The aim of this part of the work was to locate the biaxial strain in the (001) plane for which the minimum direct gap of La3Ti2N3O4 (I-4m2) equals 0.934 eV within a tolerance of 0.010 eV. The calculations were carried out with PBEsol in VASP. Since runs are possible only at -4.5, -3, -1.5 and 0 %, the answer is restricted to these values.

The search started from −1.5 %, which gives a value of 1.006 eV. As this exceeds the target and the direction of the dependence was not yet known, we made a second run at −4.5 % and obtained 1.142 eV. Drawing a straight line through the last two points suggests that the target is reached at roughly +0.1 %. At the nearest available setting, 0 %, the calculation yields 0.930 eV. This is close enough to the target of 0.934 eV to fall within the tolerance, which ended the search.

For completeness, every run discussed in this section is collected in the following table, arranged in the order in which it was carried out.

```
strain (%)	minimum direct gap (eV)
-1.5	1.006
-4.5	1.142
0	0.930
```